The share of N replaced by P giving a bulk modulus of 81.36 GPa ± 6.00 GPa for AlN (zinc blende) is sought. Runs are made with PBE in SIESTA. Runs are possible only at the following settings: 0, 25, 50, 75 and 100 %.

A first run at 25 % gives 142.51 GPa. The value is above the target. A second run at 0 % is made to find the direction and gives 191.93 GPa. A straight line through the last two runs reaches the target at about 56 %. The nearest available setting, 50 %, gives 112.16 GPa. The last two runs, joined by a straight line, put the target near 69 %. At 75 %, the nearest available setting, 95.76 GPa is obtained. By a straight line through the two latest results, the target lies at about 97 %. The run at 100 %, nearest to it, gives 80.63 GPa. The value is within the tolerance, and the search was stopped here, after five runs.